The aim is the share of C replaced by Ge at which the mean nearest-neighbour distance of SiC (zinc blende) comes to 2.0713 Å, within 0.0300 Å. The runs use r2SCAN in the unnamed plane-wave code. Only the settings 0, 25, 50, 75 and 100 % can be computed.

A first calculation at 25 % returns 1.9948 Å. This is too low, and a single run does not show which way to go. A second run at 50 % gives 2.0746 Å. This is within the tolerance, so the search ends. Interpolating between the runs places exactly 2.0713 Å at about 49.0 %.